### Finding the biaxial strain in the (001) plane that gives In2AsP (Pm) a chosen volume per atom

Let me now determine at which biaxial strain in the (001) plane the volume per atom of In2AsP (Pm) equals 27.02 Å³ to within 0.04 Å³. I calculate it with PBEsol, running VASP 6.6.1. Runs are possible at 0, +0.8, +1.6 and +2.4 %, and at no other settings.

I begin at +1.6 %, which gives 27.34 Å³. Since the value is too high and stretching a crystal usually gives it more volume, I shift to 0 %. The result there is 26.75 Å³. From a straight line through the two latest points I estimate about +0.73 %. So I run at +0.8 %, the nearest setting available, and find 27.04 Å³. This is near enough to 27.02 Å³, and the search is finished.